### Finding the pressure that gives ZnS (zinc blende) a target entropy at 298 K

We ask at which pressure the entropy at 298 K of ZnS (zinc blende) reaches 28.25 J/(K·mol of atoms), within 0.06 J/(K·mol of atoms), and answer with PET-OMAD-S calculations in UPET. Runs are available at 0, 2.5, 5, 7.5 and 10 GPa and at no other setting.

The search begins at 0 GPa, which gives 29.48 J/(K·mol of atoms). The opening run at the edge of the range returns a value above the target. That leaves settings on one side only, and 5 GPa comes next, with a result of 28.63 J/(K·mol of atoms). A straight line through the last two runs reaches the target at about 7.2 GPa. The nearest available setting, 7.5 GPa, gives 28.38 J/(K·mol of atoms). Since the last step goes the right way but stops short, we move on to 10 GPa and get 28.22 J/(K·mol of atoms). This is within the tolerance, so the search ends. Exactly 28.25 J/(K·mol of atoms) would follow, by interpolation between the runs, at about 9.53 GPa.